## Screening crystals of space group Amm2 that contain oxygen for a given density of states near the Fermi level

Which of 15 crystals of space group Amm2 that contain oxygen has a density of states near the Fermi level of 0.221 states/eV per atom, within 0.020 states/eV per atom? The density of states near the Fermi level is calculated with rev-vdW-DF2 in VASP 6.6.1, one candidate at a time.

Earlier calculations give the volume per atom of each candidate. The table lists these values.

\begin{tabular}{lr}
\hline
candidate & volume per atom (Å³) \\
\hline
ReWO6 & 12.6 \\
NiCuO4 & 9.2 \\
InAgH2O2 & 11.7 \\
MgCuO2 & 10.4 \\
MoSeO6 & 13.0 \\
CoCuO4 & 9.1 \\
MgCu3O4 & 11.6 \\
ZnNiO4 & 9.4 \\
FeCuO4 & 9.7 \\
ReMoO6 & 12.5 \\
NiHgO4 & 11.1 \\
CrTeO6 & 13.4 \\
CrNiO4 & 10.3 \\
CoAgO4 & 10.3 \\
CdNiO4 & 10.7 \\
\hline
\end{tabular}

Earlier work on crystals of space group Amm2 that contain oxygen shows a trend. A larger volume per atom mostly comes with a lower density of states near the Fermi level. The next candidate is chosen with this in mind.

First comes MgCu3O4. Its result is 0.950 states/eV per atom. Too high. The next candidate should have a larger volume per atom. MoSeO6, at 13.0 Å³, gives 0.252 states/eV per atom. By a straight line through the last two results, the target needs a volume per atom of about 13.1 Å³. We pick CrTeO6, whose volume per atom of 13.4 Å³ is closest. It gives 0.223 states/eV per atom. This is the crystal that was sought.